# Finding the biaxial strain in the (11-20) plane at which CrTe (NiAs type) reaches a target maximum atomic spin moment

This section asks which biaxial strain in the (11-20) plane gives CrTe (NiAs type) a maximum atomic spin moment of 3.16 μB, within 0.02 μB, and answers it with PBEsol calculations in VASP 6.6.1. Calculations can be done at -2.4, -1.2, 0, +1.2 and +2.4 % and at no other setting.

The search begins at +1.2 %, with a result of 3.30 μB.

Too high as it stands, the result leaves the direction open, so a second run is made at 0 %, giving 3.23 μB.

By a linear estimate from the last two runs, the target lies at about −1.2 %. The next run is at −1.2 %, the nearest available setting, and gives 3.12 μB.

Since −1.2 % and 0 % are neighbours and their results bracket 3.16 μB without either falling within the tolerance, the search stops here. Of the two, −1.2 % is closer, at 3.12 μB, and a straight line between them meets the target at about −0.8 %.